### Determination of the pressure that gives Zr5TaC4 (P3m1) a specified volume per atom

Calculations with r2SCAN in VASP are used to find the pressure that brings the volume per atom of Zr5TaC4 (P3m1) to 15.11 Å³ within 0.02 Å³. Only the following settings can be evaluated: 0, 1.5, 3 and 4.5 GPa.

At 4.5 GPa, the initial run gives 14.98 Å³. With the result too low, the next setting is chosen on the side indicated by physics: pressure lowers the volume per atom. The run at 1.5 GPa returns 15.27 Å³.

From a straight line through the previous two points, the target should be reached at roughly 3.2 GPa. The next run, at 3 GPa, gives 15.12 Å³. This satisfies the tolerance, and the search is concluded.